Matching the minimum direct gap of GaInP2 (R3m) to a target value through the biaxial strain in the (0001) plane

For GaInP2 (R3m), the biaxial strain in the (0001) plane giving a minimum direct gap of 0.56 eV (within 0.01 eV) is determined by a series of vdW-DF-cx runs in SIESTA 5.4.2. All calculations were performed on structures relaxed with PBE. Calculations are available for -2, -1, 0, +1 and +2 % only.

At 0 %, the first run yields 0.65 eV. The value is too high. Since one run does not show which way to go, a second run is made at -2 %, giving 0.72 eV. A straight line through the last two runs reaches the target at about +2.6 %. The nearest available setting, +2 %, gives 0.52 eV. Linear estimation from the last two results gives about +1.2 %. At +1 %, the nearest setting available, 0.59 eV is obtained. No setting meets the target. The neighbouring settings +1 % and +2 % give results on either side of 0.56 eV, but neither lies within the tolerance. The closer of the two is +1 %, with 0.59 eV. Linear interpolation between them reaches the target at about +1.4 %.